# Crystals of space group P4mm screened for a wanted maximum zone-centre phonon frequency without LO shift

This section identifies which of 14 crystals of space group P4mm has a maximum zone-centre phonon frequency without LO shift of 433 cm⁻¹, within 20 cm⁻¹. We calculated candidates one by one with SevenNet-l3i5 in SevenNet 0.13.0. We list below the mean nearest-neighbour distance of each candidate. The values come from earlier calculations.

| candidate | mean nearest-neighbour distance (Å) |
|---|---|
| Fe2Pd3Pt3 | 2.7243 |
| CoNiCu3Pt | 2.5168 |
| Mn3GaCo3Sn | 2.4385 |
| AlGaFePd | 2.5189 |
| MnFeNi9Pt | 2.4856 |
| VSi2BiS2 | 2.5763 |
| Al3NiPtRh | 2.5611 |
| CaPd2AsP | 2.5305 |
| Ni3PdPt2Si6 | 2.3784 |
| FeCu2MoSb2 | 2.6752 |
| Ti3VCN3 | 2.0754 |
| LaCeTa2Se2 | 2.8894 |
| HfTi2Pb3O9 | 2.0392 |
| Al3CoNiPt | 2.5002 |

Among crystals of space group P4mm, a larger mean nearest-neighbour distance mostly goes with a lower maximum zone-centre phonon frequency without LO shift, according to earlier results. This trend guided the search.

For FeCu2MoSb2, the first candidate, the maximum zone-centre phonon frequency without LO shift is 224 cm⁻¹.

The result falls short of the target. Mn3GaCo3Sn, with its smaller mean nearest-neighbour distance of 2.4385 Å, gives 311 cm⁻¹.

A straight line through the last two results puts the target at a mean nearest-neighbour distance of about 2.1066 Å. Of the remaining candidates, Ti3VCN3 comes nearest (2.0754 Å). It gives 671 cm⁻¹.

The linear estimate for the mean nearest-neighbour distance is 2.3154 Å. Among those left, Ni3PdPt2Si6 is closest, at 2.3784 Å. Its value is 447 cm⁻¹.

It is therefore the crystal we were looking for. The search took four runs.